Calculations with SevenNet at the SevenNet-0 level were carried out candidate by candidate to find which of 12 crystals of space group Imm2 has a mean nearest-neighbour distance of 2.21 Å within 0.03 Å.

Each candidate's mean atomic mass, known in advance, is listed below.

\begin{tabular}{lr}
\hline
candidate & mean atomic mass (u) \\
\hline
Li2SnTe3 & 85.9 \\
MgZn3O4 & 35.6 \\
CdSiO3 & 37.7 \\
ZrHfSiGeO8 & 41.5 \\
Mg2CdWO6 & 44.1 \\
Cd2HgSe3 & 110.4 \\
Ti2SO & 35.9 \\
Ga3As2N & 62.2 \\
TiTaMo2 & 105.2 \\
SiGeSn2 & 84.5 \\
Cd2HgTe3 & 134.7 \\
Cd2HgS3 & 86.9 \\
\hline
\end{tabular}

The choice among the candidates is guided by earlier results for crystals of space group Imm2, in which a higher mean atomic mass mostly came with a larger mean nearest-neighbour distance.

The search starts with Cd2HgSe3, which yields a mean nearest-neighbour distance of 2.70 Å.

With the result above the target, we turned to Ga3As2N, whose mean atomic mass of 62.2 u is lower, and found 2.18 Å.

With this result, the search has found the crystal it was looking for, after two runs.